The question: which of 12 crystals of four elements has a bulk modulus of 71.95 GPa, within 6.00 GPa? The bulk modulus is calculated with PBEsol in VASP, for one candidate at a time.

We start from known values. Earlier calculations give the volume per atom listed here for each candidate.

```
candidate   structure  volume per atom (Å³)
Li2Zn2SbP       P-4m2                17.959
GaInSbP          Pmm2                26.837
Al2InP2N         Imm2                18.181
Y2ScGaN4        P-42m                15.171
CaY2TeSe3          Pm                28.975
Ga3CuP2Te2      P-4m2                23.255
ScAl6GaN8       F-43m                11.048
AlGaPN           Pmm2                15.070
In7Sb2As4P        R3m                29.607
AlGaInP3           Cm                21.829
YTaSi2O8          I-4                 9.887
AlGaInSb3        P3m1                30.827
```

Among crystals of four elements, a larger volume per atom mostly goes with a lower bulk modulus. We use this to choose the next candidate.

CaY2TeSe3 comes first. Its bulk modulus is 41.76 GPa. Too low. The next candidate should have a smaller volume per atom. We take GaInSbP (26.837 Å³), which gives 57.53 GPa. Drawing a straight line through the last two results suggests a volume per atom of about 24.882 Å³. Next is Ga3CuP2Te2, which comes nearest with 23.255 Å³. It returns 69.05 GPa. So this crystal is the one sought. We stop here.